This study searches 9 crystals of three elements for an effective hole mass of 1.903 mₑ within 0.100 mₑ. Each candidate is evaluated in turn with r2SCAN as implemented in the unnamed code.

The table below gives the minimum direct gap of each candidate, taken from previous calculations.

```
candidate  structure  minimum direct gap (eV)
NaBiO2          R-3m                    1.942
ZnCdTe2        P-4m2                    1.346
YGaN2          P-4m2                    2.137
Si3GeO8         Immm                    4.850
SiGe3O8           C2                    4.584
TaInO4          Cmmm                    3.049
MgHg2S3         Imm2                    0.943
ScAlO3          R-3c                    4.510
MgWO4       I4_1/amd                    4.961
```

In the case of crystals of three elements, earlier work shows that a larger minimum direct gap is largely associated with a larger effective hole mass, and the search is steered accordingly.

The initial calculation, for YGaN2, returns an effective hole mass of 1.402 mₑ.

The result is below the target, so TaInO4, with a larger minimum direct gap of 3.049 eV, is calculated next and gives 1.920 mₑ.

Agreement with 1.903 mₑ is achieved within the tolerance, identifying this crystal as the one sought.